Using VASP 6.6.1 at the QSGW level, we searched for the biaxial strain in the (110) plane giving YN (rock salt) a minimum direct gap of 1.679 eV, within 0.009 eV. The crystal structures had been relaxed beforehand with HSE06. We can carry out calculations at -1.6, -0.8, 0, +0.8 and +1.6 %, and at no other settings.

At −0.8 % the result is 1.764 eV. Too high, but a single run gives no direction, so we added a run at −1.6 %. It gives 1.677 eV.

This is close enough to 1.679 eV, and the search ends after two runs. Interpolated between the runs, −1.582 % would give 1.679 eV exactly.